### Finding the biaxial strain in the (001) plane that gives SiCN2 (Pmn2_1) a desired density

We next determine the biaxial strain in the (001) plane that gives SiCN2 (Pmn2_1) a density of 3.164 g/cm³, within 0.005 g/cm³, through a series of r2SCAN calculations in the unnamed code. Runs are available at 0, +1, +2 and +3 % and at no other settings.

At +2 %, the starting point, the result is 3.091 g/cm³. The value so far is too low. Since stretching a crystal usually lowers its density, the next run moved to 0 %, which gave 3.167 g/cm³.

The result falls within the tolerance, so this setting is the one we keep. For exactly 3.164 g/cm³, interpolating between the runs gives a setting of about +0.08 %.